The task is to find which of 12 crystals of space group I4_1/amd has a formation energy of −1.933 eV/atom, within 0.090 eV/atom. We shall calculate the formation energy with PBE in Quantum ESPRESSO, taking one candidate after another. The table below lists the volume per atom of each candidate, taken from earlier calculations.

| candidate | volume per atom (Å³) |
|---|---|
| NaLaO2 | 16.7 |
| ScAlN2 | 10.1 |
| LiMnF4 | 11.8 |
| CaSi2 | 20.7 |
| NaLuO2 | 12.7 |
| TlReS4 | 31.5 |
| TiNbN2 | 10.2 |
| BaCu2O2 | 17.1 |
| VO2 | 11.0 |
| LaSi2 | 21.8 |
| TiCO4 | 8.6 |
| MgO2 | 12.8 |

In earlier results for crystals of space group I4_1/amd, the volume per atom and the formation energy mostly rise together, with a larger volume per atom going with a higher formation energy. This tells us which candidate to pick. First, MgO2: the calculation gives −0.800 eV/atom. The result is above the target, so the next candidate should have a smaller volume per atom. We choose TiCO4, with 8.6 Å³, and get −1.979 eV/atom. That is close enough to the target of −1.933 eV/atom, so the search ends with this crystal.